**Identifying a crystal with a given maximum atomic spin moment among crystals that contain zinc**

Objective: one of 10 crystals that contain zinc with a maximum atomic spin moment of 6.78 μB, to within 0.20 μB. Method: WC in FLEUR, one candidate per run. All structures had been relaxed with PBEsol prior to these calculations. From earlier calculations, the candidates have the following densities of states near the Fermi level:

| candidate | structure | DOS within 0.2 eV of the Fermi level (states/eV per atom) |
|---|---|---|
| Mn6ZnAlC2 | P4/mmm | 0.81 |
| NbZn2Fe | P4/mmm | 0.55 |
| ZnCo | WC type | 1.14 |
| ZnCo | CsCl type | 1.46 |
| ZnCo2Ge | Heusler | 0.66 |
| Mn3Zn2Au | Cmmm | 0.86 |
| EuZn2BiP | P3m1 | 0.38 |
| MnZn | CsCl type | 0.50 |
| Mn3ZnGe2 | P6/mmm | 0.98 |
| EuZn2Sb2 | P-3m1 | 0.80 |

Candidates are ordered using a trend found earlier for crystals that contain zinc, in which a higher density of states near the Fermi level mostly goes with a smaller maximum atomic spin moment.

The first calculation, for Mn3ZnGe2, yields 1.54 μB.

The last value lies below the target. Moving to a lower density of states near the Fermi level, EuZn2BiP (0.38 states/eV per atom) is calculated, and 6.74 μB is obtained.

The target of 6.78 μB is met by EuZn2BiP, with 6.74 μB, after two runs in total.